Which of the crystals of space group P-43m that contain tellurium comes closest to the target minimum optical phonon frequency

We have been working through 10 crystals of space group P-43m that contain tellurium to find one with a minimum optical phonon frequency of 13.81 cm⁻¹, within 2.00 cm⁻¹, by calculating the minimum optical phonon frequency of each candidate in turn with PBEsol in Quantum ESPRESSO 7.5. As a starting point, the mean nearest-neighbour distance of each candidate, obtained in earlier calculations, is given in the table below.

```
candidate,mean nearest-neighbour distance (Å)
Zn3PbTe4,2.72
TaCu3Te4,2.59
Na3CaYTe4,3.00
VCu3Te4,2.54
ZnCd3Te4,2.71
Zn4Te3S,2.47
Hg4TeSe3,2.69
Na2Cd3Te4,2.90
Zn4TeSe3,2.47
NbCu3Te4,2.59
```

Earlier results for crystals of space group P-43m that contain tellurium show that those with a larger mean nearest-neighbour distance mostly have a lower minimum optical phonon frequency, and this was used to guide the choice of candidates.

A first calculation, for TaCu3Te4, yielded a minimum optical phonon frequency of 60.35 cm⁻¹.

Since the value lay above the target, the next candidate was Na3CaYTe4, which has a larger mean nearest-neighbour distance of 3.00 Å, and its calculation returned 12.90 cm⁻¹.

That matches the target of 13.81 cm⁻¹, and the search was complete.